Which pressure puts the band gap of Mg2ZnCdO4 (P4/mmm) at 0.910 eV, within 0.007 eV? Calculations with r2SCAN in GPAW settle it. Geometries come from an earlier relaxation with PBEsol. Runs are only available at 0, 3, 6 and 12 GPa.

First run at 0 GPa, result 0.829 eV. The value from the first run, at the edge of the available settings, is too low. That leaves one direction only, and 3 GPa gives 0.869 eV. A linear estimate from the last two runs points to about 6.1 GPa, so I ran the nearest setting, 6 GPa: 0.907 eV. That is within the tolerance, so the search stops here.